**Target Young's modulus among crystals that contain barium**

We want to find, among 15 crystals that contain barium, one with a Young's modulus of 45.64 GPa, give or take 6.00 GPa. Candidates are calculated one after another with CHGNet 0.3.0 in the chgnet package. From previous calculations, the volume per atom of each candidate is as follows.

| candidate | volume per atom (Å³) |
|---|---|
| BaCaMn2O6 (P4/mmm) | 12.0 |
| BaZrO3 (cubic perovskite) | 15.4 |
| BaCaHf2O6 (Pmm2) | 14.5 |
| BaRuO3 (cubic perovskite) | 13.4 |
| BaSrHf2O6 (P4/mmm) | 14.6 |
| Ba2TaRuO6 (Fm-3m) | 13.9 |
| Ba3PbO (Pm-3m) | 34.2 |
| Ba2SnO4 (I4/mmm) | 17.1 |
| BaSnSO2 (P4/mmm) | 18.6 |
| Ba2BiSbO6 (P4/mmm) | 16.7 |
| Ba2Fe2Se2OF2 (I4/mmm) | 20.1 |
| Ba4FeNiO8 (Pc) | 17.7 |
| Ba2VNiO6 (P4/mmm) | 13.0 |
| Ba2TaFeO6 (P4/mmm) | 13.9 |
| BaCd2As2 (P-3m1) | 28.9 |

Earlier results for crystals that contain barium show that those with a larger volume per atom mostly have a lower Young's modulus, which guides the choice.

Starting with BaCaMn2O6, the result is 66.54 GPa. Too high, then, so we look for a larger volume per atom and pick Ba2TaRuO6 (13.9 Å³). The result is 116.50 GPa. The result for Ba2TaRuO6 has moved away from the target, against the rule of thumb, so the volume per atom is clearly not all that counts. The search continues. Since the value is too high, a crystal with a larger volume per atom comes next. That is Ba2Fe2Se2OF2, at 20.1 Å³, and it yields 46.13 GPa. That matches the target of 45.64 GPa, and the search stops after three runs.